Sought is the biaxial strain in the (0001) plane that brings the volume per atom of MoN2 (P-6m2) to 9.389 Å³, to within 0.020 Å³, as calculated with MACE-MPA-0+D3(BJ) in MACE 0.3.16. Runs can be done only at 0, +0.75, +1.5 and +2.25 %.

Starting at 0 %, the result is 9.264 Å³. The value so far is too low. Since stretching a crystal usually gives it more volume, the next setting is +0.75 %, which gives 9.383 Å³. The search therefore ends here, after two runs, with a result close enough to 9.389 Å³.